We sought the biaxial strain in the (110) plane at which the mean nearest-neighbour distance of LuNi2B2C (I4/mmm) reached 1.8436 Å to within 0.0009 Å, using r2SCAN calculations in VASP. Runs were possible only at -1, -0.5, 0, +0.5 and +1 %.

The first run, at 0 %, gave 1.8408 Å. +1 % came next and gave 1.8465 Å. It was chosen because the value had been too low and stretching a crystal usually moves its atoms apart. Following a straight line through the previous two runs to about +0.49 %, we ran at the nearest setting, +0.5 %, and obtained 1.8435 Å. It was within the tolerance, so the search stopped there.